The share of Ge replaced by Pb that brings the mean nearest-neighbour distance of FeGe (P6/mmm) to 2.5239 Å ± 0.0100 Å is sought, using PET-OMat-S in UPET 0.3.1. The answer must come from runs at 0, 33.3, 66.7 and 100 %, since these are the only settings that can be computed.

The search begins at 0 %, with a result of 2.4785 Å.
The opening run at the end of the available range fell short of the target. With one side excluded, 66.7 % is tried next. It gives 2.5600 Å.
A straight-line estimate gives about 37 %. The nearest setting, 33.3 %, yields 2.5173 Å.
That meets the target within the tolerance. The search stops here after three runs.